The target is a lattice parameter a of 7.524 Å for Zn3Hg2Se2S3 (R3m), with a tolerance of 0.020 Å. The setting to be varied is the share of S replaced by Te. All runs use PBE in VASP. The choice of setting is limited. A run can be made at 0, 33.3, 66.7, 83.3 and 100 % only.

The search starts at 66.7 %, which gives 7.381 Å. So far the value is too low. To learn which way to go, we calculate at 0 % as well. This gives 7.030 Å.

The last two runs define a straight line. It meets the target at roughly 94 %. The closest setting available is 100 %, with a result of 7.574 Å. A straight line through the last two runs reaches the target at about 91 %. The nearest available setting is 83.3 %. It gives 7.480 Å. The target of 7.524 Å falls between the results of 83.3 % and 100 %, which are adjacent settings. Both miss the tolerance. We therefore report 83.3 % as the closest, with 7.480 Å. A linear estimate gives about 91 % for the target.